## Search for a target net spin moment per atom among crystals of space group P2/m

Calculations with PBEsol in GPAW, carried out for one candidate at a time, are used to find which of 9 crystals of space group P2/m has a net spin moment per atom of 0.325 μB within 0.060 μB. Earlier calculations give the density of states near the Fermi level of each candidate, as listed in the following table.

<table>
<tr><th>candidate</th><th>DOS within 0.2 eV of the Fermi level (states/eV per atom)</th></tr>
<tr><td>CoAgAu2Sn4</td><td>0.53</td></tr>
<tr><td>MnFeCo3Pd3</td><td>0.96</td></tr>
<tr><td>Fe7Co</td><td>0.90</td></tr>
<tr><td>CoCuAg2</td><td>0.86</td></tr>
<tr><td>VPtTe4</td><td>0.60</td></tr>
<tr><td>MnFePd3Pt3</td><td>0.77</td></tr>
<tr><td>FeNiPdPt</td><td>1.07</td></tr>
<tr><td>MnCoSb4</td><td>0.49</td></tr>
<tr><td>Li2TiNiS4</td><td>0.50</td></tr>
</table>

In earlier work on crystals of space group P2/m, crystals with a higher density of states near the Fermi level were mostly found to have a larger net spin moment per atom. The search uses this tendency to select candidates. Calculated first, FeNiPdPt has a net spin moment per atom of 1.103 μB. The value lies above the target. The search therefore moves to CoCuAg2, with a lower density of states near the Fermi level of 0.86 states/eV per atom, and obtains 0.382 μB. This crystal is therefore the one sought, and the search ends.